12 crystals that contain silicon are candidates. Target entropy at 298 K: 27.8 J/(K·mol of atoms), within 0.4 J/(K·mol of atoms). Each is calculated in turn with PET-OMAD-S in UPET 0.3.1. The table gives the volume per atom of each candidate, taken from earlier calculations.

```
candidate           volume per atom (Å³)
CaCu2Si2 (I4/mmm)                  15.71
Si7C (Amm2)                        17.24
HfSiS (P4/nmm)                     16.21
ZrNi2Si2 (I4/mmm)                  13.42
Hf4SiGe3S4 (I-42m)                 16.73
CaNi2Si2 (I4/mmm)                  14.89
SrCaCu4Si4 (Cmmm)                  16.29
Li2Al2SiGe (P-4m2)                 17.33
TiSi2 (Fddd)                       13.79
Mg2SiGeO6 (R3)                      9.31
BaMg2Si2 (I4/mmm)                  23.25
CaSi (Cmcm)                        23.01
```

Earlier results for crystals that contain silicon show that those with a larger volume per atom mostly have a higher entropy at 298 K. This guides the choice.

1. Start with Li2Al2SiGe. Its entropy at 298 K is 22.9 J/(K·mol of atoms).
2. That is too low, so the next candidate has a larger volume per atom: CaSi, with 23.01 Å³. It gives 27.9 J/(K·mol of atoms).

27.9 J/(K·mol of atoms) for CaSi meets the target of 27.8 J/(K·mol of atoms), after two runs.